### Search over share of Si replaced by Ga for the target lattice parameter a of SiC (R-3m)

At which share of Si replaced by Ga does the lattice parameter a of SiC (R-3m) reach 3.0998 Å, within 0.0004 Å? We answer this with PBE calculations in the unnamed plane-wave code. For this question, the workflow performs runs at 0, 3.85, 7.14 and 12.5 % and at no intermediate setting.

Starting at 12.5 %, the calculation gives 3.1056 Å. An extreme setting gives the first value, and that value is too high. The search therefore continues on the one remaining side with 3.85 %, which returns 3.0998 Å. This value falls within the tolerance, and the search concludes.